The question addressed here is at which pressure the shortest interatomic distance of HfSi2 (Cmcm) comes to 2.321 Å, allowing a deviation of 0.006 Å. Calculations with PBEsol, run in the unnamed code, are used to answer it. The settings available for runs are -2, -1, 0, 3, 7, 15, 30, 50, 75 and 100 GPa, and each run uses exactly one of them.

The search begins at 0 GPa, where the result is 2.412 Å. The result up to here was too high. Given that pressure usually brings the atoms closer together, the appropriate next setting was 50 GPa, and it gave 2.338 Å. The last step went in the right direction but not far enough, so the next run is made further on, at 100 GPa, and gives 2.302 Å. Drawing a straight line through the two most recent results puts the target at about 73.6 GPa. The closest setting that can be used is 75 GPa, which gives 2.319 Å. With this the search was complete, since the result is within the tolerance.